To find a crystal with a maximum zone-centre phonon frequency without LO shift of 860.8 cm⁻¹ (tolerance 20.0 cm⁻¹) among 13 crystals of space group C2, we calculated candidates individually with PET-OMat-S in UPET 0.3.1. For each candidate, the table below lists the mean nearest-neighbour distance from earlier calculations.

```
candidate    mean nearest-neighbour distance (Å)
YAlN2                                      1.966
V2MnCuSe7                                  2.385
Si3GeSn2N8                                 1.803
Au6TeSCl2                                  2.578
ZrWSi2Ge2                                  2.624
Co4Ag                                      2.424
TaAlAs                                     2.646
Ge3Sn3N8                                   1.903
V2Si3Ge                                    2.493
AlGa2In3As6                                2.549
Fe3Ni3C2                                   1.894
WSiGe2O8                                   1.721
TaAl2W3Mo2                                 2.577
```

For crystals of space group C2, earlier results indicate that the maximum zone-centre phonon frequency without LO shift is mostly lower where the mean nearest-neighbour distance is larger. This served as a guide in the search.

Starting with Co4Ag, we obtain a maximum zone-centre phonon frequency without LO shift of 274.8 cm⁻¹. Next, Si3GeSn2N8 was chosen for its smaller mean nearest-neighbour distance of 1.803 Å, since the previous value was too low. It yields 874.4 cm⁻¹. With this result within the tolerance, the crystal meets the target of 860.8 cm⁻¹, and no further candidates were examined.